### A crystal with the chosen volume per atom among crystals of two elements

Of 8 crystals of two elements, I want the one whose volume per atom is 24.8 Å³, within 0.7 Å³. Calculations with OLYP in GPAW 26.7.0 are done for one candidate at a time. The mean atomic mass of each candidate is already known and is listed below.

| candidate | structure | mean atomic mass (u) |
|---|---|---|
| CdS | wurtzite | 72 |
| GaP | wurtzite | 50 |
| SnO2 | rutile | 50 |
| SiC | P6_3mc | 20 |
| GaN | wurtzite | 42 |
| InAs | wurtzite | 95 |
| GaAs | wurtzite | 72 |
| SiC | wurtzite | 20 |

Earlier results for crystals of two elements show that those with a higher mean atomic mass mostly have a larger volume per atom. This guides the choice of the next candidate.

Starting with SiC (P6_3mc), the volume per atom is 10.5 Å³. Since the value is too low, a higher mean atomic mass is needed. GaAs has 72 u and gives 24.4 Å³. So this is the crystal that fits the target of 24.8 Å³. The search ends after two runs.